I want the strain along [11-20] under uniaxial stress at which the band gap of ZrS2 (CdI2 type) reaches 0.68 eV, within 0.01 eV. I calculate it with rev-vdW-DF2 in Quantum ESPRESSO 7.5. Runs are possible at -2.4, -1.6, -0.8 and 0 % only.

I start at 0 %. It gives 0.76 eV. I started at one end of the available settings and the value was too high. Every remaining setting lies on one side. With -0.8 % the value is 0.72 eV.

The last two points, joined by a straight line, put the target near -1.60 %. Closest available: -1.6 %. It gives 0.68 eV. This is close enough to 0.68 eV. The search ends after three runs.

Below are all runs, in the order in which I ran them.

| strain (%) | band gap (eV) |
|---|---|
| 0 | 0.76 |
| -0.8 | 0.72 |
| -1.6 | 0.68 |